For ZrTi3O8 (Cm), the biaxial strain in the (100) plane is sought at which the volume per atom equals 12.514 Å³ within 0.020 Å³. All runs use PBE in GPAW. Calculations are available only at the following settings: -3, -2, -1 and 0 %.

At -2 %, the starting point, the result is 12.645 Å³. It is known that stretching a crystal usually gives it more volume. With the current value too high, the next run uses -3 % and yields 12.516 Å³. With 12.516 Å³ at -3 %, the 12.514 Å³ target is reached after two runs.